### Searching crystals that contain potassium for a wanted formation energy

We looked for a crystal among 10 crystals that contain potassium whose formation energy is -1.0588 eV/atom, within 0.0900 eV/atom, calculating one candidate at a time using PBEsol in GPAW 26.7.0. For reference, here is the volume per atom of every candidate, taken from previous calculations.

```json
[
  {"candidate": "KNa4AgSb2", "structure": "R-3m", "volume per atom (Å³)": 29.03},
  {"candidate": "KFeCl3", "structure": "Pnma", "volume per atom (Å³)": 22.30},
  {"candidate": "K2Y2S3O", "structure": "Pm", "volume per atom (Å³)": 23.25},
  {"candidate": "K2NbBiO6", "structure": "Fm-3m", "volume per atom (Å³)": 13.47},
  {"candidate": "K2AgBiI6", "structure": "Fm-3m", "volume per atom (Å³)": 42.08},
  {"candidate": "KNa2CrF6", "structure": "Fm-3m", "volume per atom (Å³)": 15.96},
  {"candidate": "KLaHfTiO6", "structure": "F-43m", "volume per atom (Å³)": 12.75},
  {"candidate": "KYPb2O6", "structure": "I-42m", "volume per atom (Å³)": 14.17},
  {"candidate": "CsK2Na", "structure": "P4/mmm", "volume per atom (Å³)": 69.08},
  {"candidate": "K3Bi", "structure": "Fm-3m", "volume per atom (Å³)": 38.85}
]
```

The choice is guided by earlier results for crystals that contain potassium. In these, crystals with a larger volume per atom mostly also have a higher formation energy.

A first calculation for CsK2Na yields a formation energy of 0.0207 eV/atom.

Too high, so we looked for a smaller volume per atom. The choice is K3Bi, whose volume per atom is 38.85 Å³, and the result is -0.3725 eV/atom.

Above the target, so the search turns to a smaller volume per atom. For KNa4AgSb2, with a volume per atom of 29.03 Å³, the result is -0.3726 eV/atom.

Since the value is too high, the next candidate should have a smaller volume per atom. That is KNa2CrF6, at 15.96 Å³, and it yields -2.5978 eV/atom.

A straight line through the last two results puts the target at a volume per atom of about 25.00 Å³. Of the crystals left, K2Y2S3O comes nearest (23.25 Å³), and it gives -2.1233 eV/atom.

After five runs, the search stops without a match. Going by the results so far and the rule that guided the search, the crystal we want should have a volume per atom between 23.25 Å³ and 29.03 Å³, but none of the candidates not yet computed falls in that range. The closest result came from KNa4AgSb2, at -0.3726 eV/atom.